For Y2GaInO6 (R3), the pressure giving a minimum direct gap of 3.21 eV (within 0.01 eV) is determined by a series of PBEsol runs in VASP 6.6.1. Calculations are available for 0, 4, 8, 12 and 16 GPa only.

The search is started at 0 GPa, which gives 2.98 eV. Since the value at the extreme setting was already too low, the search is limited to the settings on one side. 4 GPa is tried next and gives 3.07 eV. A straight line through the last two runs reaches the target at about 10.2 GPa. The nearest available setting, 12 GPa, gives 3.19 eV. The change was in the right direction but too small. A run further on, at 16 GPa, gives 3.21 eV. This result lies within the tolerance, so no further runs are made.